### Finding the thickness of a film with (100) faces that gives GeO2 (rutile) the wanted band gap

This entry tracks the search for the thickness of a film with (100) faces that brings the band gap of GeO2 (rutile) to 2.30 eV, within 0.03 eV, using PBEsol calculations in GPAW. We only have calculations at 4.4, 6.6, 8.9 and 11.1 Å, so those are the settings to choose from.

A first calculation at 4.4 Å comes out at 2.55 eV.

An extreme setting was tried first. The value there is too high. Only one direction is left open. Setting 6.6 Å is run next. It yields 2.29 eV. This lands within the tolerance around the target of 2.30 eV, so no further runs are needed.